Dependence of the in-plane stress of VMo3Te6S2 (Pmm2) on biaxial strain in the (010) plane

At which biaxial strain in the (010) plane does VMo3Te6S2 (Pmm2) attain an in-plane stress of -4.7 GPa, within 0.4 GPa? The question was addressed by a series of rev-vdW-DF2 calculations in Quantum ESPRESSO 7.5. The runs are restricted to the settings -3, -1.5, +1.5 and +3 %.

The first setting tested was -1.5 %, giving -2.2 GPa.

It is known that more stretching needs more tensile stress. Because the current value is too high, -3 % was chosen next, and it yielded -4.7 GPa.

The required value of -4.7 GPa is reproduced within the tolerance. No further settings were tried.